A search among crystals that contain cobalt for a crystal with a given degree of spin polarisation near the Fermi level

The task is to find, among 17 crystals that contain cobalt, a crystal with a degree of spin polarisation near the Fermi level of 46.5 % to within 4.0 %. Each candidate is calculated in turn with PBEsol in CP2K. Before these calculations, the structures had been relaxed with r2SCAN.

For each candidate, the mean atomic mass is already available, as shown in the following table.

```
candidate    structure  mean atomic mass (u)
Co4W              I4/m                    84
Al4CoCu2Pt        Cmmm                    61
CoPt2RuSi4          Pm                    83
CaCoF6            R-3m                    27
LuCo5           P6/mmm                    78
BaSrCo2O6        P-6m2                    44
Al4CoPtRh2      P4/mmm                    71
Ba2CoMoO6        Fm-3m                    53
Fe3Co2Pt         P-3m1                    80
Fe7Co            Fm-3m                    56
BaSrCo2O6       P4/mmm                    44
MnFe2CoPt2      P4/mmm                   103
FeCo         CsCl type                    57
MnFe3Co2         P-3m1                    57
AlFeCo2        Heusler                    50
CoNi2Ir3Si3       P3m1                    93
Al4CoPtRu2        Cmmm                    71
```

Since earlier results for crystals that contain cobalt show a higher mean atomic mass mostly accompanying a lower degree of spin polarisation near the Fermi level, the search among them relied on this tendency.

The search starts with Ba2CoMoO6, for which the degree of spin polarisation near the Fermi level is 100.0 %.

Since the result lies above the target, we turn to a crystal with a higher mean atomic mass, namely Co4W (84 u), which yields 45.4 %.

This is the crystal that was sought, and the search ends here.